**Finding a crystal with a target density among crystals of three elements**

I looked for a crystal among 12 crystals of three elements whose density is 6.09 g/cm³ to within 0.10 g/cm³, computing one at a time with PET-OMAD-S in UPET. The mean atomic mass is already known for each candidate:

| candidate | structure | mean atomic mass (u) |
|---|---|---|
| LiAsSe2 | P4/mmm | 59.95 |
| Ca3Zn4Sb4 | Immm | 78.98 |
| YCuO2 | R-3m | 46.11 |
| Hg6Te5Se | Cm | 160.04 |
| AlSb2As3 | I-4m2 | 82.54 |
| HfTa3C4 | Pm-3m | 96.17 |
| Al5InN6 | C2/m | 27.81 |
| ZrTiGe2 | R-3m | 71.09 |
| Sc2Al5Rh | I4/mmm | 40.97 |
| YIn2N3 | P-3m1 | 60.09 |
| TaSbO5 | Pm | 54.67 |
| Sb4Te3Se3 | Cm | 110.68 |

Among crystals of three elements, those with a higher mean atomic mass have mostly had a higher density in earlier results. That guides which candidate to try.

The first candidate is Sc2Al5Rh, with a density of 4.18 g/cm³.

As the value fell short of the target, YIn2N3, whose mean atomic mass is higher at 60.09 u, was calculated next and gave 7.60 g/cm³.

By a linear estimate the target needs a mean atomic mass of about 51.65 u. I ran TaSbO5 (54.67 u), the nearest remaining, and got 6.58 g/cm³.

Above the target. A lower mean atomic mass is tried with YCuO2 (46.11 u), which gives 5.09 g/cm³.

The search stops here with no candidate found. Both the data so far and the guiding rule point to a mean atomic mass between 46.11 u and 54.67 u. No untried crystal has one in that range. The closest after four runs was the value for TaSbO5, 6.58 g/cm³.